Selection from crystals of space group Cm by density

Calculations with PET-MAD-S 1.6 in UPET 0.3.1 were made, one candidate at a time, to find which of 12 crystals of space group Cm had a density of 3.37 g/cm³ within 0.20 g/cm³. The table below lists the known mean atomic mass of each candidate.

```
candidate     mean atomic mass (u)
Ge3C                          57.5
Mg4Te3S                       64.0
AlGaS3                        38.6
Ga7AsP6                       53.5
Ga6PN5                        43.3
SiGeSn                        73.1
Zn2AlAgSeS3                   55.1
ZnHg2SeS2                    101.6
Li2HgSiTeSe3                  75.9
Ge2Bi2Se5                    106.5
ZrHf                         134.9
TaNbAs2P2                     80.9
```

Earlier results for crystals of space group Cm showed that those with a higher mean atomic mass mostly had a higher density. This guided the choice of candidates.

For Ge3C, the first candidate, the density came out as 5.64 g/cm³.

The value was above the target. A lower mean atomic mass was needed, and AlGaS3, at 38.6 u, gave 3.36 g/cm³.

This was the crystal that was sought, and the search stopped after two runs.